Which of 11 films that contain silver has a work function of 4.71 eV, within 0.03 eV? The work function is calculated with PBEsol in VASP for one candidate at a time. Earlier calculations provide the mean nearest-neighbour distance for all candidates. These values are collected below.

```
candidate        crystal structure                    film  mean nearest-neighbour distance (Å)
NiAg3(111)              Cu3Au type                   9.0 Å                               2.6979
CdAg3(0001)               P6_3/mmc                   7.2 Å                               2.8879
Ag3Au(11-20)                  R-3m                   8.6 Å                               2.7939
Ag2Au3Hg(11-20)                  –  9 Å, Hg at the surface                               2.8115
Cu2AgSn(100)                Pmn2_1                   4.4 Å                               2.6168
Mg2AgAu(110)                     –  9 Å, Ag at the surface                               2.8027
AgAuPt2(010)                  C2/m                   7.0 Å                               2.6911
AgIrRu2(110)                     –  8 Å, Ag at the surface                               2.6141
Zr2Ag(001)                  I4/mmm                   6.0 Å                               2.9367
Ag2Te(010)                  P2_1/c                   8.8 Å                               2.7229
LiCdAg2(110)               Heusler                   6.9 Å                               2.7211
```

Among films that contain silver, a larger mean nearest-neighbour distance mostly goes with a smaller value of work function, according to earlier results. The search makes use of this.

1. The search starts with AgAuPt2(010), whose work function comes out as 4.87 eV.
2. The result lies above the target. The search therefore moves to LiCdAg2(110), whose mean nearest-neighbour distance is larger at 2.7211 Å, and obtains 4.04 eV.
3. From a linear estimate, the target corresponds to a mean nearest-neighbour distance of about 2.6969 Å. The search continues with NiAg3(111), whose mean nearest-neighbour distance of 2.6979 Å is nearest, and obtains 4.74 eV.

This crystal fulfils the condition, which concludes the search.